## Search over strain along [100] under uniaxial stress for a target volume per atom of CoNi2Si6 (Immm)

The target is a volume per atom of 12.77 Å³ for CoNi2Si6 (Immm), with a tolerance of 0.01 Å³. The setting varied is strain along [100] under uniaxial stress, and each point is calculated with PBEsol in VASP. No settings other than -1, 0, +1 and +2 % can be run.

We start at 0 % and obtain 12.71 Å³. The value so far is too low. Since stretching a crystal usually gives it more volume, the next run uses +2 %, which gives 12.83 Å³. By a linear estimate, the target lies at about +1.0 %. The next run uses +1 %, the nearest available, and gives 12.77 Å³. That matches the target of 12.77 Å³ within the tolerance, and the search stops here.